Here is the question. At which strain along [111] under uniaxial stress does the volume per atom of Hf4CoIr3Sb4 (P-43m) reach 19.752 Å³, within 0.020 Å³? We answer it with PBEsol calculations in VASP 6.6.1. The catch is that runs exist for -3, -1.5, 0, +1.5 and +3 % and for nothing in between.

At +3 %, the first run gives 20.125 Å³. Right now we are too high. From physics, stretching a crystal usually gives it more volume. So the next run should use 0 %. That run gives 19.871 Å³.

Use the last two points for a linear estimate. That gives about -1.4 %. The available setting nearest to it is -1.5 %, with 19.748 Å³. This meets the target 19.752 Å³ within the tolerance. No more runs are needed.